# Screening crystals that contain aluminium for a target band gap

The task was to identify which of 13 crystals that contain aluminium has a band gap of 2.1 eV within 0.2 eV. The band gap was computed successively for individual candidates with PBEsol+D3(BJ) in VASP. These calculations were performed on structures relaxed earlier with r2SCAN. The mean atomic mass of each candidate is already known and is listed below.

| candidate | mean atomic mass (u) |
|---|---|
| AlInP2 (I-42d) | 51 |
| AlCuO2 (P6_3/mmc) | 31 |
| AlGaIn2AsN3 (Cm) | 55 |
| Al3GaO6 (R-3) | 25 |
| AlGaIn2Sb3As (Cm) | 96 |
| Al2Ga2SbN3 (Amm2) | 45 |
| AlGaSe3 (C2/m) | 67 |
| AlGaTe3 (C2/m) | 96 |
| CaLaAlO4 (I4mm) | 39 |
| AlInAs2 (I-42d) | 73 |
| SrAl2Se4 (Cccm) | 65 |
| Al3InO6 (R-3) | 29 |
| MgAl2O4 (spinel) | 20 |

The choice of candidates was guided by earlier results for crystals that contain aluminium, in which a higher mean atomic mass mostly goes with a smaller band gap. The calculation for Al3InO6, taken first, gives 3.8 eV. The value lies above the target. The next candidate, AlInP2, has a higher mean atomic mass of 51 u and gives 1.6 eV. Linear estimation from the two most recent results points to a mean atomic mass of about 46 u. Among the remaining crystals, Al2Ga2SbN3, with 45 u, is closest and gave 0.0 eV. Contrary to the rule of thumb, the result for Al2Ga2SbN3 moved away from the target, indicating that the mean atomic mass is not the only factor. With the value below the target, the search moved to AlCuO2, a crystal with a lower mean atomic mass (31 u), which gives 2.0 eV. This crystal thus satisfies the target of 2.1 eV within the tolerance and is the one sought.